The task is to find, among 11 crystals of space group Pmm2 that contain arsenic, a crystal whose estimated Vickers hardness is 5.1 GPa within 0.3 GPa. Each candidate is calculated in turn with PET-MAD-S 1.6, using UPET. The bulk modulus of every candidate is already known from earlier calculations. The table lists these values.

| candidate | bulk modulus (GPa) |
|---|---|
| Ga2InSbAsP | 57.75 |
| AlBSbAs | 76.04 |
| Ga4SbAsP2 | 65.31 |
| GaInSbAs | 51.18 |
| Al3GaSb2As2 | 58.33 |
| GaBAsP | 104.43 |
| Ga4As3P | 65.88 |
| In4As3P | 57.74 |
| Al4As3P | 70.38 |
| Al2B4AsP5 | 121.25 |
| Al2Ga4AsP5 | 76.21 |

Among crystals of space group Pmm2 that contain arsenic, a higher bulk modulus mostly goes with a higher estimated Vickers hardness, as earlier results show. The search uses this to pick candidates.

We start with Ga4SbAsP2 and obtain 6.2 GPa. The result is too high. With a lower bulk modulus of 57.74 GPa, In4As3P is next and gives 3.8 GPa. Linear estimate for the bulk modulus: about 61.84 GPa. The nearest remaining candidate, Al3GaSb2As2 at 58.33 GPa, gives 5.0 GPa. This crystal is the one sought, and the search ends.